Which of these 14 crystals of four elements has an effective hole mass of 1.921 mₑ, give or take 0.070 mₑ? We go through them one by one, computing the effective hole mass with MS2 in GPAW 26.7.0. The crystal structures were relaxed beforehand with PBEsol, and these calculations start from those structures. Each candidate's minimum direct gap is already known from earlier calculations, and the table below lists them:

| candidate | structure | minimum direct gap (eV) |
|---|---|---|
| Al3SbAsP | P3m1 | 1.27 |
| ScAlGaN3 | P3m1 | 2.42 |
| ScAlInN3 | P3m1 | 2.64 |
| Al4SbAs2P | Pm | 1.33 |
| KNa2TlF6 | Fm-3m | 3.98 |
| Al2B2PN3 | Pm | 1.97 |
| YScAlN3 | P3m1 | 1.79 |
| ZnCd2Te2Se | P3m1 | 0.43 |
| MgZn8CdO10 | P3m1 | 0.32 |
| ZnCdSn2O6 | R3 | 1.54 |
| AlInAsP | Pmm2 | 1.54 |
| AlGaIn2S6 | R3 | 1.62 |
| AlBBiAs | R3m | 0.60 |
| Li2TiWO6 | R3 | 3.93 |

Among earlier results for crystals of four elements, those with a larger minimum direct gap mostly have a larger effective hole mass, so that is what guides the choice here. The first candidate is YScAlN3, with an effective hole mass of 0.440 mₑ. The value is too low. The next choice is therefore KNa2TlF6, which has a larger minimum direct gap of 3.98 eV, and its result is 1.931 mₑ. This is the one we wanted, and the search ends after two runs.